We wanted to find the share of Re replaced by W at which the volume per atom of ReO3 (ReO3 type) came to 13.227 Å³, within 0.030 Å³, and answered this with PBEsol calculations in CP2K 2026.2. Only 0, 33.3, 66.7 and 100 % were open to calculation, so the answer had to be chosen from among these values.

The first run, at 66.7 %, gave 13.403 Å³. Too high, but one run alone did not reveal which way to move. A run at 33.3 % followed and gave 13.222 Å³. The value was within the tolerance of the target, which ended the search. Between the runs, interpolation gave about 34.2 % as the setting for exactly 13.227 Å³.